**Adjusting strain along [0001] under uniaxial stress to reach a target volume per atom for ZnTe (P6_422)**

We sought the strain along [0001] under uniaxial stress at which the volume per atom of ZnTe (P6_422) reaches 25.307 Å³, within 0.010 Å³, using PBEsol calculations in the unnamed plane-wave code. Runs are available at 0, +0.75, +1.5 and +2.25 % and at no other settings.

A calculation at 0 % gives a value of 25.111 Å³. The value obtained so far is too low. Since stretching a crystal usually gives it more volume, the next run was made at +0.75 %, which gives 25.173 Å³. A straight line through the last two runs reaches the target at about +2.37 %. The nearest available setting is +2.25 %, which gives 25.302 Å³. This meets the target within the tolerance, and the search is therefore complete.

All runs described above are summarised below, in the order in which they were performed.

```
strain (%),volume per atom (Å³)
0,25.111
0.75,25.173
2.25,25.302
```